We search 9 crystals of space group P3m1 for one with an elastic constant C33 of 647.2 GPa to within 20.0 GPa. Candidates are calculated one after another using PET-OMat-S in UPET 0.3.1.

Earlier calculations provide the volume per atom for every candidate. These values are collected below.

| candidate | volume per atom (Å³) |
|---|---|
| Mg2ZnCdTe4 | 33.8 |
| AlNi2Cu | 11.6 |
| TiTa2Co8W | 12.4 |
| Co2Ni6Si3Ge | 11.1 |
| B4PN3 | 7.2 |
| ZnPbTeSe | 34.9 |
| In4Sb3P | 34.0 |
| NbVN | 12.3 |
| SiC2 | 9.0 |

For crystals of space group P3m1, earlier results indicate that the elastic constant C33 is mostly lower when the volume per atom is larger. The search makes use of this.

The search begins with B4PN3. Its elastic constant C33 is 721.8 GPa.

This is too high, so a crystal with a larger volume per atom comes next: Co2Ni6Si3Ge, whose volume per atom is 11.1 Å³. It gives 310.8 GPa.

A straight line through the last two results puts the target at a volume per atom of about 7.9 Å³. Of the crystals left, SiC2 comes nearest, with 9.0 Å³, and gives 654.7 GPa.

The search thus ends with this crystal, which meets the target within the tolerance.